## Screening point defects in crystals that contain bismuth for a prescribed substitution energy

The aim is to find, among 9 point defects in crystals that contain bismuth, a crystal whose substitution energy equals −2.152 eV to within 0.200 eV. Candidates are evaluated successively by HSE06 calculations with the unnamed code. Previously calculated values of the change in volume per atom are available for all candidates and are reported in the table that follows.

```
candidate  crystal structure                      defect  change in volume (%)
Bi2SeO2               I4/mmm  Fe-doped, cell of 25 atoms                −1.368
BaBiO3                   R-3  Se-doped, cell of 30 atoms                 5.368
SrAgBiSe3             P2_1/m  Hf-doped, cell of 24 atoms                −2.342
InBiO3                   R3c  Ga-doped, cell of 40 atoms                −1.721
Zn2BiSbO6                R-3   F-doped, cell of 30 atoms                 3.235
Sc2BiP              P6_3/mmc  Sn-doped, cell of 32 atoms                −0.797
Cu3BiSe4               I-42m  Zr-doped, cell of 32 atoms                −0.853
La2BiO2               I4/mmm  Sn-doped, cell of 25 atoms                 0.349
Ti4Bi2O11               C2/m   P-doped, cell of 34 atoms                 6.048
```

Among point defects in crystals that contain bismuth, previous calculations indicate that a larger change in volume per atom generally accompanies a higher substitution energy, and the selection is made accordingly.

1. The initial candidate, Ga-doped InBiO3, returns a substitution energy of −0.502 eV.
2. With the result too high, Hf-doped SrAgBiSe3 is selected for its smaller change in volume per atom (−2.342 %). Its calculated value is −2.049 eV.

This crystal is therefore the one sought, and the search ends after two runs.